To find a crystal with an elastic constant C12 of 187.46 GPa, within 7.00 GPa, among 10 elemental crystals, the candidates are calculated successively with MS2 in VASP 6.6.1.

For each candidate, the mean nearest-neighbour distance has been determined in earlier calculations. These values are collected below.

| candidate | structure | mean nearest-neighbour distance (Å) |
|---|---|---|
| Au | bcc | 2.804 |
| Nb | bcc | 2.863 |
| Cu | fcc | 2.506 |
| Te | P3_121 | 2.869 |
| Pd | fcc | 2.744 |
| Mo | bcc | 2.725 |
| W | bcc | 2.734 |
| Na | bcc | 3.680 |
| Au | fcc | 2.879 |
| V | bcc | 2.575 |

Previous results for elemental crystals indicate that the elastic constant C12 is mostly lower where the mean nearest-neighbour distance is larger. This relation informs the selection.

The first calculation, for W, gives an elastic constant C12 of 214.77 GPa.

The result lies above the target. A candidate with a larger mean nearest-neighbour distance is therefore selected, namely Nb, at 2.863 Å, and its calculation yields 147.84 GPa.

On a linear estimate, the target should be met at a mean nearest-neighbour distance near 2.787 Å. Au (bcc), with a mean nearest-neighbour distance of 2.804 Å, is the nearest of the remaining crystals and gives 178.75 GPa.

The result lies below the target. A candidate with a smaller mean nearest-neighbour distance is therefore selected, namely Pd, at 2.744 Å, and its calculation yields 186.84 GPa.

This identifies the crystal sought, and the search concludes after four runs.